### Finding a crystal with a set shear modulus among crystals that contain scandium

Among 12 crystals that contain scandium, which reaches a shear modulus of 121.4 GPa to within 6.0 GPa? UPET calculations with PET-MAD-S 1.6, one candidate at a time, will tell. Table: formation energy of each candidate, from earlier calculations.

| candidate | formation energy (eV/atom) |
|---|---|
| Sc2Sb2Te5Se (Pm) | −0.8605 |
| Ba2YScSe5 (Cmc2_1) | −2.2496 |
| Sc4AlN5 (R-3m) | −2.0429 |
| ScZr2HfCu4Si8 (I4mm) | −0.5011 |
| Sc2TaNbN4 (P-6m2) | −1.9068 |
| Sc3AlN4 (Pmmm) | −1.9644 |
| Sc4AlN5 (C2/m) | −2.0210 |
| LuScInN3 (I4mm) | −1.4178 |
| ScAl2Ga3N6 (P3m1) | −1.1662 |
| ScInBiN3 (I4mm) | −0.3299 |
| Sc2AlGaN4 (I4/mmm) | −1.4478 |
| Lu2ScTl9 (P-3m1) | −0.1834 |

Among crystals that contain scandium, a higher formation energy has mostly gone with a lower shear modulus in earlier results, and the search uses this.

Starting with Sc2TaNbN4, the shear modulus comes out at 186.1 GPa. Too high, so next comes a crystal with a higher formation energy: ScAl2Ga3N6, at −1.1662 eV/atom. It gives 84.5 GPa. A straight line through the last two results puts the target at a formation energy of about −1.4352 eV/atom. Nearest among the rest is Sc2AlGaN4 (−1.4478 eV/atom), which gives 161.2 GPa. Linear estimate: formation energy ≈ −1.3017 eV/atom. Closest remaining candidate: LuScInN3, at −1.4178 eV/atom. Result: 130.6 GPa. Outcome after four runs: no hit. The expected range for the formation energy is −1.4178 eV/atom to −1.1662 eV/atom, and no candidate left untried lies in it. The value for LuScInN3 came closest, at 130.6 GPa.